Sought: a crystal, out of 12 crystals that contain nitrogen, whose band gap is within 0.100 eV of 0.828 eV. Method: SCAN. Program: GPAW. One candidate per run. The calculations used structures previously relaxed with PBE.

Candidates and their known mean atomic mass:

| candidate | structure | mean atomic mass (u) |
|---|---|---|
| WN | wurtzite | 98.9 |
| HfMo2N3 | P-3m1 | 68.7 |
| Sc2InN3 | P-3m1 | 41.1 |
| HfTiN2 | P4/nmm | 63.6 |
| GaIn2N3 | I-4m2 | 56.9 |
| ScAlN2 | I4_1/amd | 25.0 |
| AlGaInN3 | P3m1 | 42.3 |
| YAl3B2N6 | P3m1 | 23.0 |
| ScAl2GaN4 | Cm | 28.1 |
| GaAlN2 | P-4m2 | 31.2 |
| ScN | rock salt | 29.5 |
| AlGaIn2N4 | P3m1 | 47.8 |

Among crystals that contain nitrogen, a higher mean atomic mass mostly goes with a smaller band gap, according to earlier results. The choice of the next candidate follows this trend.

The first candidate is ScAlN2. Its band gap comes out as 1.447 eV. This is too high, so a crystal with a higher mean atomic mass is next: GaAlN2, with a mean atomic mass of 31.2 u. It gives 3.202 eV. With GaAlN2, the result moved away from the target instead of toward it. The mean atomic mass alone does not decide, and the search is continued. Since the result exceeds the target, the search turns to HfMo2N3, whose mean atomic mass is higher, at 68.7 u. Its result is 0.000 eV. By a linear estimate, the target corresponds to a mean atomic mass of roughly 59.0 u. Of those left, GaIn2N3, at 56.9 u, is the closest and yields 0.146 eV. Below target, so the next choice is AlGaIn2N4, with a lower mean atomic mass of 47.8 u. It yields 0.830 eV. With a deviation from 0.828 eV inside the tolerance, this crystal is the one sought.